The question here is which of 11 crystals of four elements has an effective electron mass of 0.12 mₑ, within 0.03 mₑ. The effective electron mass is calculated with PBE+D4 in CP2K 2026.2, one candidate at a time. These calculations start from structures previously relaxed with PBEsol. For each candidate the band gap is already known from earlier calculations. These values are collected below.

| candidate | band gap (eV) |
|---|---|
| AlGa3As3P (R3m) | 0.952 |
| Zn4TeSe2S (Pm) | 0.813 |
| GaIn3C6N12 (R3) | 2.082 |
| Mg3Zn4CdO8 (Pm) | 0.882 |
| Ga3InC6N12 (R3) | 1.938 |
| Al3GaIn8P12 (P1) | 1.136 |
| Al2Cu2SeS3 (C2) | 1.456 |
| Cd6TeSe2S3 (Cm) | 0.513 |
| AlGa3In8P12 (P1) | 0.897 |
| AlGaIn6N8 (P3m1) | 0.388 |
| GaInC3N6 (R3c) | 2.054 |

In earlier results for crystals of four elements, the band gap and the effective electron mass mostly rise together, those with a larger band gap having a larger effective electron mass. We follow this trend in choosing.

The search opens with AlGa3In8P12, whose effective electron mass is 0.08 mₑ. The value lies below the target, so the next candidate should have a larger band gap. We choose AlGa3As3P (0.952 eV) and obtain 0.07 mₑ. With AlGa3As3P the result moved away from the target, so the band gap does not account for everything. Being below the target, this points to a larger band gap, so we try Al3GaIn8P12 at 1.136 eV. It yields 0.10 mₑ. The result agrees with 0.12 mₑ within the tolerance, so this is the crystal that was sought.